Goal of this workflow: a volume per atom of 11.35 Å³ (within 0.01 Å³) for Zn3AlInO6 (R3m), reached by adjusting the strain along [1-100] under uniaxial stress. Each run is an r2SCAN calculation in VASP. Only the following settings are available for runs: -3.6, -2.4, -1.2 and 0 %.

To begin, we calculate at 0 %. The result is 11.48 Å³. So far the value is too high, and stretching a crystal usually gives it more volume. That points to -2.4 % as the next setting, and it gives 11.39 Å³. The last two results, joined by a straight line, point to about -3.5 %. Running at the nearest available setting, -3.6 %, gives 11.34 Å³. That is close enough to 11.35 Å³, and the search ends after three runs.